## Density screening of crystals of space group P6_3/mmc that contain nickel

We search 13 crystals of space group P6_3/mmc that contain nickel for a density of 4.188 g/cm³ within 0.200 g/cm³, running SevenNet-l3i5 in SevenNet 0.13.0 on one candidate after another.

Below, the table shows the mean atomic mass already available for all candidates.

| candidate | mean atomic mass (u) |
|---|---|
| Ni3As | 62.8 |
| CoNi3 | 58.8 |
| Ta2Al3Ni | 83.6 |
| TiNi3 | 56.0 |
| Ni2Pd | 74.6 |
| Ni2Ge | 63.3 |
| CoNiGe | 63.4 |
| RbNiI3 | 105.0 |
| Al5Ni2 | 36.0 |
| AlNi3 | 50.8 |
| NiPtGe | 108.8 |
| MnNiGe | 62.1 |
| MgNi2Si | 42.4 |

Among crystals of space group P6_3/mmc that contain nickel, those with a higher mean atomic mass mostly have a higher density, according to earlier results. We use this to choose the next candidate. The first candidate is CoNiGe, with a density of 8.994 g/cm³. The result exceeds the target. We move to a lower mean atomic mass and take MgNi2Si (42.4 u), which yields 5.279 g/cm³. The straight line through the two latest results hits the target near a mean atomic mass of 36.2 u. Al5Ni2, at 36.0 u, is the nearest remaining choice and returns 4.214 g/cm³. This crystal satisfies the target of 4.188 g/cm³ within the tolerance, and the search closes after three runs.